**Screening crystals that contain germanium by volume per atom**

We have 8 crystals that contain germanium. We want one whose volume per atom is 13.81 Å³, give or take 0.40 Å³. Candidates are calculated one by one with SCAN in VASP 6.6.1. We start from the mean atomic mass, which is known for all candidates:

| candidate | structure | mean atomic mass (u) |
|---|---|---|
| GeSn | zinc blende | 96 |
| SiGe2 | C2/m | 58 |
| Sc4Au4GeSn3 | P-43m | 116 |
| PdPt2RuGe4 | Pm | 111 |
| Sc2GeTe | R-3m | 73 |
| Si2GeC | P3m1 | 35 |
| Si5Ge2C3 | P3m1 | 32 |
| Ti4InGeC2 | P-6m2 | 50 |

Earlier work on crystals that contain germanium helps here. In those crystals, the volume per atom mostly rises as the mean atomic mass rises. So we pick candidates accordingly.

Start with SiGe2. The calculated volume per atom is 21.82 Å³. A lower mean atomic mass should bring the value down. So we try Si5Ge2C3, at 32 u. The result is 13.54 Å³. The search ends here. This crystal is the one.